Which of 10 crystals that contain oxygen has a band gap of 2.27 eV, within 0.10 eV? The band gap is calculated for one candidate at a time. The calculations use PBE+D3(BJ) in VASP 6.6.1.

The table below shows the formation energy for each candidate. These values come from earlier calculations.

```
candidate,structure,formation energy (eV/atom)
HgBiO2,C2/m,-0.801
Sc2CO5,Imm2,-2.497
BaSrO20,P422,-0.461
VOF3,Pnc2,-2.491
Cd3Sn5O8,Imm2,-1.117
LiSbO2,P4mm,-1.590
ZrHfO4,P-3m1,-3.299
SnSiO4,C2,-2.060
NaGaH4O4,P2/m,-1.355
LaAlO3,P3m1,-2.843
```

Earlier results cover crystals that contain oxygen. In them, the band gap is mostly smaller where the formation energy is higher. This helps decide which candidate to try.

VOF3 is calculated first. The result is 2.16 eV.

Too low. The next candidate needs a lower formation energy. That is Sc2CO5, at -2.497 eV/atom. Its result is 2.17 eV.

This crystal meets the target of 2.27 eV. The search is complete.